Calculations in the unnamed code with PBEsol are used here. They should find the share of Si replaced by Zn at which TiNbSi4 (F222) reaches a lattice parameter b of 8.2470 Å, within 0.0008 Å. We may pick from 0, 4.17, 6.25 and 25 %. No other setting can be run.

The first run, at 6.25 %, gives 8.2439 Å. Too low, then. With one run, the direction is not yet clear. We try 0 % next and get 8.2580 Å. By a straight line through the last two points, the target lies at about 4.9 %. The run at 4.17 %, the nearest setting, gives 8.2473 Å. This is within the tolerance. The search ends.

Below, the same runs are shown as a table, from first to last.

<table>
<tr><th>share replaced (%)</th><th>b (Å)</th></tr>
<tr><td>6.25</td><td>8.2439</td></tr>
<tr><td>0</td><td>8.2580</td></tr>
<tr><td>4.17</td><td>8.2473</td></tr>
</table>